The question is which of 11 crystals that contain aluminium has a density of 6.145 g/cm³, within 0.200 g/cm³. I calculated the density one candidate at a time with PBE in VASP. The table below gives the known mean atomic mass of each candidate.

\begin{tabular}{lrr}
\hline
candidate & structure & mean atomic mass (u) \\
\hline
Zr3AlN3 & Cm & 49 \\
NdAl2S & P4/mmm & 58 \\
Zr4Al2C & I4/mmm & 62 \\
Al3RuN & Pmma & 39 \\
AlH7 & Amm2 & 4 \\
AlGa2P3 & Cm & 43 \\
Zr5AlN6 & P-6m2 & 47 \\
Al5As & P-62m & 35 \\
Al2Cu & P-1 & 39 \\
Al5P2 & P-4m2 & 28 \\
Al3N & P6\_3/mcm & 24 \\
\hline
\end{tabular}

For crystals that contain aluminium, earlier results show that those with a higher mean atomic mass mostly have a higher density, so I used that to guide the choice.

I began with Al3N. Its density comes out at 2.944 g/cm³. To bring the value up, Zr3AlN3 is chosen for its higher mean atomic mass (49 u). Result: 6.229 g/cm³. So this is the crystal I was looking for.